The target is a mean nearest-neighbour distance of 2.434 Å for MoSeS (single layer), within 0.001 Å, and the setting to find is the biaxial strain in its plane. The runs used rSCAN in VASP. Runs are possible only at -2, -1, 0, +1 and +2 %.

The first run, at 0 %, gives 2.442 Å.

The value so far is too high. Since stretching a crystal usually moves its atoms apart, the next run was −2 %, which gave 2.430 Å.

From a straight line through the last two points, the target falls at about −1.3 %. At −1 %, the nearest setting, the result is 2.436 Å.

Between the neighbouring settings −2 % and −1 %, the result crosses 2.434 Å, but neither one is within the tolerance. So no available setting meets the target. The closest result is 2.436 Å, from −1 %. Linear interpolation puts 2.434 Å at about −1.3 %.